We look for the biaxial strain in the (11-20) plane at which GaInAsN (P3m1) has a volume per atom of 19.23 Å³. A difference of 0.02 Å³ is allowed. The runs use r2SCAN in VASP 6.6.1. The choice is limited to -1, -0.5, 0, +0.5 and +1 %. A run at a setting in between is not possible.

We begin with +0.5 % and obtain 19.10 Å³. With the value too low, and knowing that stretching a crystal usually gives it more volume, we choose +1 %. This run gives 19.22 Å³. The value matches 19.23 Å³ within the tolerance, and no further run is needed.